## A target ionisation energy among single layers

Aim: among 13 single layers, find one with an ionisation energy of 6.48 eV, within 0.06 eV. Candidates are calculated one by one with LDA in VASP. From earlier calculations, the candidates have the following values of band gap.

```
candidate  band gap (eV)
GeC                 2.09
BiSb3Se6            0.49
Mg4I5Br3            3.58
PtTe2               0.66
W3MoS8              1.89
SbSBr               0.53
PtS2                1.76
In3TeSeS            1.53
PtSe2               1.35
PbBr2               2.58
HgI2                1.88
SnBiSbTe4           0.61
Al3TeSeS            1.67
```

Earlier results suggest a rule for single layers. Those with a larger band gap mostly show a higher ionisation energy, and the next candidate is picked accordingly. The first candidate is SbSBr, with an ionisation energy of 6.04 eV. The result falls short. Choosing a larger band gap leads to In3TeSeS (1.53 eV), which gives 5.94 eV. The result for In3TeSeS moved away from the target, against the rule of thumb. So band gap is not all that counts. The search continues. Since the value is too low, GeC is chosen for its larger band gap of 2.09 eV. Its result is 5.10 eV. This breaks the rule of thumb, as GeC lies further from the target. Band gap is not everything, so the search carries on. Since the value is too low, Mg4I5Br3 is chosen for its larger band gap of 3.58 eV. Its result is 6.51 eV. This is the crystal in question, and the search ends.